On the biaxial strain in the (110) plane required for a prescribed mean nearest-neighbour distance of ZnO (rock salt)

Calculations with PBEsol in Quantum ESPRESSO are used to find the biaxial strain in the (110) plane at which the mean nearest-neighbour distance of ZnO (rock salt) is 2.09 Å, within 0.01 Å. Within the present scheme, calculations are possible exclusively at -3, -2, -1 and 0 %.

Starting at 0 %, the calculation returns 2.13 Å. The current value is too high. It is known that stretching a crystal usually moves its atoms apart. The search therefore moves to -1 %, which yields 2.11 Å.

From a linear estimate based on the last two runs, the target lies at about -2.0 %. The next run is therefore made at -2 %, the nearest available setting, and gives 2.09 Å. This value meets the target of 2.09 Å within the tolerance, and no further run is needed.